Find the biaxial strain in the (001) plane for which the mean nearest-neighbour distance of LaAlO3 (cubic perovskite) is 2.071 Å, to within 0.001 Å. The mean nearest-neighbour distance comes from PBE calculations in GPAW. The available settings are -1, 0, +1 and +2 %. There are no runs at any other setting.

At 0 %, the result is 2.068 Å. The value so far is too low. Since stretching a crystal usually moves its atoms apart, the next setting to try is +1 %, on the side that this points to. It gives 2.071 Å. That is within the tolerance, so the search stops here.